Among 9 crystals that contain silicon, I want the one whose transverse speed of sound comes to 4.221 km/s within 0.070 km/s. The transverse speed of sound is calculated with PET-OMAD-S in UPET, candidate by candidate. For all candidates the mean atomic mass is known beforehand, as listed here:

\begin{tabular}{lrr}
\hline
candidate & structure & mean atomic mass (u) \\
\hline
Ti3TaSi3Ge & Pm & 60.2 \\
Si4GeSn2C5 & Cm & 40.2 \\
Si7Ge2C & Cm & 35.4 \\
TaNb3Si2C6 & P3m1 & 49.0 \\
SiGe2Pb & P-4m2 & 95.1 \\
Hf2TaNbSi4 & Pmmm & 92.9 \\
Si7Sn3 & I-4m2 & 55.3 \\
CaAlSiH & P3m1 & 24.0 \\
TiRu2Si & P4/mmm & 69.5 \\
\hline
\end{tabular}

In earlier results for crystals that contain silicon, mean atomic masses and transverse speeds of sound mostly move in opposite directions, a higher mean atomic mass with a lower transverse speed of sound. That guides which candidate I try.

First candidate: SiGe2Pb. Its transverse speed of sound comes out as 2.004 km/s.

Too low, so next a crystal with a lower mean atomic mass: Si7Ge2C, at 35.4 u. It gives 4.206 km/s.

This crystal meets the target of 4.221 km/s, and the search is over.